**Finding the thickness of a film with (0001) faces that gives Ir (hcp) a chosen mean nearest-neighbour distance**

I wanted to know at which thickness of a film with (0001) faces the mean nearest-neighbour distance of Ir (hcp) reaches 2.6938 Å, within 0.0009 Å. I answered this with calculations using CHGNet 0.3.0 in the chgnet package. Calculations are possible at 6.7, 11.1, 15.6 and 20 Å only, and at no other setting.

The first run, at 15.6 Å, gives 2.6875 Å.

Since the result is too low and one run cannot show the direction, I ran a second calculation at 6.7 Å. The result is 2.6765 Å.

The last step went the wrong way, so I ran 20 Å, on the other side. It gives 2.6937 Å.

With this result the search is finished, after three runs in total.